Which of 9 crystals of space group P-3m1 has a Fermi velocity of 3.9 ×10⁵ m/s, within 0.1 ×10⁵ m/s? We calculate the Fermi velocity for one candidate at a time, with revTPSS in VASP.

The table below shows the mean nearest-neighbour distance for each candidate, taken from earlier calculations.

| candidate | mean nearest-neighbour distance (Å) |
|---|---|
| LiTiTe2 | 2.825 |
| LiTiSe2 | 2.610 |
| LiTiS2 | 2.485 |
| HfTaC2 | 2.293 |
| TiMoN2 | 2.143 |
| TaMoC2 | 2.226 |
| TaNbC2 | 2.266 |
| VMoN2 | 2.096 |
| NbMoN2 | 2.197 |

Earlier results for crystals of space group P-3m1 show that those with a larger mean nearest-neighbour distance mostly have a lower Fermi velocity. We use this to guide the choice.

We start with VMoN2. The result is 4.9 ×10⁵ m/s. Too high. HfTaC2 has a larger mean nearest-neighbour distance, 2.293 Å. Its result is 6.0 ×10⁵ m/s. Here the guide does not hold. HfTaC2 moves away from the target, so the mean nearest-neighbour distance is not the whole story. We go on. We need a lower value, so we move to a larger mean nearest-neighbour distance. LiTiSe2 has 2.610 Å and gives 3.4 ×10⁵ m/s. The last two results give a linear estimate: a mean nearest-neighbour distance of about 2.549 Å. We take LiTiS2, at 2.485 Å, as the nearest remaining candidate. It gives 3.8 ×10⁵ m/s. That matches the target of 3.9 ×10⁵ m/s, and we stop here after four runs.